Adjusting the pressure to reach a set volume per atom in Co3Pd2Si3Ge2 (Cmmm)

Using PBEsol in the unnamed plane-wave code, we determined the pressure required for the volume per atom of Co3Pd2Si3Ge2 (Cmmm) to equal 12.670 Å³ within 0.060 Å³. Runs are available at 0, 2, 4 and 8 GPa and at no other settings.

We began at 0 GPa, which yielded 13.201 Å³. It is known that pressure lowers the volume per atom. With the current value too high, the search moved to 2 GPa, where the result was 12.873 Å³. The last two results, joined by a straight line, point to about 3.2 GPa. A calculation at the nearest available setting, 4 GPa, gave 12.645 Å³. With this value inside the tolerance, the search was concluded.